Using PBEsol in Quantum ESPRESSO 7.5, the pressure was adjusted from run to run to bring the Debye temperature of Rh (fcc) to 543.4 K, within 2.0 K. The available settings are limited to 0, 5, 10, 15 and 20 GPa.

At 5 GPa, the starting point, the result is 530.3 K.

Being too low, the first result leaves the direction open. A second run at 10 GPa returns 543.1 K. As this is close enough to the target of 543.4 K, no further runs were needed.